## Finding a crystal with a given formation energy among crystals of 5 elements

Calculations with SevenNet-0 in SevenNet were used to find, among 11 crystals of 5 elements, one whose formation energy is −0.427 eV/atom, within 0.100 eV/atom. One candidate was calculated at a time.

Listed below is the mean nearest-neighbour distance of each candidate, taken from earlier calculations.

| candidate | structure | mean nearest-neighbour distance (Å) |
|---|---|---|
| BaSrZrTiO6 | Pmm2 | 2.125 |
| Li4Zn2SiGeO8 | Pm | 1.818 |
| Zr2Sn2Te3SeS4 | Cm | 2.683 |
| Sc2AlInSi4O14 | C2 | 1.715 |
| LaScAlBiO6 | I-4 | 2.045 |
| CsKHfH6O6 | R3 | 1.315 |
| CuAgHgSnSe4 | Ama2 | 2.533 |
| Fe2CoNiPt3Rh | Pm | 2.599 |
| Al3GaIn2P5N | P31m | 2.245 |
| SrLiLaNb3O9 | P3m1 | 2.140 |
| BaSrTiNbO6 | P4mm | 2.172 |

For crystals of 5 elements, a larger mean nearest-neighbour distance has been found in earlier results to go mostly with a higher formation energy. The choice was guided by this.

A value of −2.876 eV/atom was obtained for Sc2AlInSi4O14, the first candidate. To bring the result up, Fe2CoNiPt3Rh was taken next, as its mean nearest-neighbour distance of 2.599 Å is larger. It gave −0.102 eV/atom. A linear estimate from the last two results places the target at a mean nearest-neighbour distance of about 2.495 Å. The nearest remaining candidate is CuAgHgSnSe4, at 2.533 Å, which gave −0.238 eV/atom. To bring the result down, Al3GaIn2P5N was taken next, as its mean nearest-neighbour distance of 2.245 Å is smaller. It gave −0.413 eV/atom. This crystal is therefore the one that was looked for, and the search was ended there.